Our task is to find, among 9 crystals of space group P-4m2, a crystal with a mean nearest-neighbour distance of 1.7069 Å, within 0.0400 Å. Each candidate is calculated in turn with r2SCAN, using VASP.

The mean atomic mass of each candidate is known beforehand and is listed below.

| candidate | mean atomic mass (u) |
|---|---|
| MgCu2Te2 | 81.32 |
| Al4SbP2N | 38.21 |
| GeC3 | 27.17 |
| Al2CO | 20.49 |
| Y3AgAs2Te2 | 97.45 |
| SiSn3O8 | 42.68 |
| Al3CuAs2S2 | 44.81 |
| GaAgTe2 | 108.20 |
| HfSiGe2 | 87.96 |

Among crystals of space group P-4m2, a higher mean atomic mass has mostly gone together with a larger mean nearest-neighbour distance in earlier results. We use this trend to decide which candidate to try next. The search opens with Al3CuAs2S2, whose calculated mean nearest-neighbour distance is 2.3573 Å. Since the result is too high, GeC3 comes next. Its mean atomic mass of 27.17 u is lower. The calculation gives 1.7241 Å. Since this is within the tolerance of the target, this crystal is the one we were looking for.